Matching a wanted density in Si4Ge3Sn2C3 (P3m1) by changing the pressure

For Si4Ge3Sn2C3 (P3m1), I look for the pressure at which the density comes to 5.256 g/cm³, within 0.010 g/cm³, using rev-vdW-DF2 in VASP. The available runs cover 0, 1, 2 and 4 GPa, with nothing in between.

Starting at 0 GPa, I get a value of 5.009 g/cm³.

At this point the result is too low, and pressure raises the density. That points to 2 GPa, and the run there gives 5.144 g/cm³.

Drawing a straight line through the last two results, I expect the target near 3.7 GPa. I run the nearest available setting, 4 GPa, and get 5.258 g/cm³.

It falls within the tolerance, which ends the search after three runs.